At what biaxial strain in the (001) plane does the volume per atom of CdCu2SnS4 (I-42m) reach 20.59 Å³, to within 0.03 Å³? We answer this with calculations using PBEsol in GPAW. Only the settings -2.4, -1.2, 0, +1.2 and +2.4 % are open to calculation, so the search proceeds over this list alone.

Our first run is made at 0 %, and it gives 20.76 Å³. At this stage the value is too high. It is known that stretching a crystal usually gives it more volume, and so the setting -1.2 % should bring the value closer to the target. The run gives 20.60 Å³. This falls within the tolerance, and with it the search ends after two runs in all.